## Which share of Pt replaced by Pd gives Pt8Si7Ge (Pm) the wanted lattice parameter c

This section looks for the share of Pt replaced by Pd at which the lattice parameter c of Pt8Si7Ge (Pm) is 6.13 Å, within 0.01 Å. All runs use PBEsol in VASP 6.6.1. The accessible settings are limited to 0, 12.5, 62.5, 75 and 100 %, and no intermediate values can be run.

The search starts at 75 %, which gives 6.05 Å. Too low so far. With only one run the direction is unknown, so 12.5 % is tried next and gives 5.95 Å.

This moved away from the target, so 100 %, on the other side, is tried next and gives 6.13 Å. Here the result falls within the tolerance, which concludes the search.